The goal here is to find, among 12 films that contain scandium, a crystal with an ionisation energy of 4.493 eV, within 0.100 eV. Each candidate is calculated separately with r2SCAN in the unnamed code.

The table below collects the band gap of the candidates, taken from earlier calculations.

| candidate | crystal structure | film | band gap (eV) |
|---|---|---|---|
| ScPO4(100) | I-4 | 8.6 Å | 3.2 |
| YSc2InN4(100) | I-4m2 | 11.6 Å | 1.3 |
| ScZnAlO4(11-20) | R3m | 4.8 Å | 3.4 |
| ScAl6In2N9(11-20) | – | 10 Å, Sc at the surface | 1.9 |
| Sc5AlN6(100) | C2/m | 19.9 Å | 0.5 |
| Y2Sc3AlN6(010) | C2/m | 9.7 Å | 1.1 |
| ScHfTaO6(100) | P4_2nm | 7.2 Å | 3.9 |
| MgSc2GeO6(010) | P2_1/c | 10.6 Å | 3.6 |
| ScTaO4(100) | Cmmm | 10.0 Å | 0.6 |
| ScTlS2(11-20) | P6_3/mmc | 9.3 Å | 1.7 |
| ScIn2Cu3O6(010) | C2/m | 4.9 Å | 0.9 |
| ScInN2(010) | C2/m | 8.1 Å | 0.2 |

For films that contain scandium, a larger band gap has mostly gone together with a higher ionisation energy in earlier results, and this helps us decide which candidate to try. For ScHfTaO6(100), the first candidate, the calculated ionisation energy is 7.939 eV. Since the result is above the target, we look for a smaller band gap. Y2Sc3AlN6(010), at 1.1 eV, gives 2.839 eV. The linear estimate from the last two results is a band gap of about 2.0 eV. The closest remaining candidate is ScAl6In2N9(11-20), with 1.9 eV, and it yields 4.603 eV. Drawing a straight line through the previous two points, the target should be near a band gap of 1.9 eV. The nearest remaining candidate is ScTlS2(11-20), at 1.7 eV, which gives 4.522 eV. The search ends here, as this crystal matches what we were looking for.